The question was which of 10 crystals that contain indium had a bulk modulus of 62.0 GPa, within 2.0 GPa. We calculated the bulk modulus one candidate at a time, with r2SCAN in VASP 6.6.1. The mean nearest-neighbour distance of every candidate was already known from earlier calculations. Here they are.

| candidate | structure | mean nearest-neighbour distance (Å) |
|---|---|---|
| GaInSbP | R3m | 2.485 |
| InTe | CsCl type | 3.342 |
| In2CdSnAs3P | Cm | 2.581 |
| InNiBi | half-Heusler | 2.765 |
| In6AsN5 | P31m | 2.201 |
| In2BAsP2 | P3m1 | 2.295 |
| In2AsP | Pmm2 | 2.585 |
| InSbTe2 | R-3m | 3.152 |
| InP | wurtzite | 2.554 |
| InAlSb2 | R3m | 2.715 |

We relied on a trend seen in crystals that contain indium. Where the mean nearest-neighbour distance was larger, the bulk modulus was mostly lower. The next candidate was picked on that basis.

The first candidate was InAlSb2. Its bulk modulus came out as 48.8 GPa. Too low. The next candidate needed a smaller mean nearest-neighbour distance. GaInSbP had 2.485 Å and gave 60.3 GPa. The crystal matched the target. We stopped here.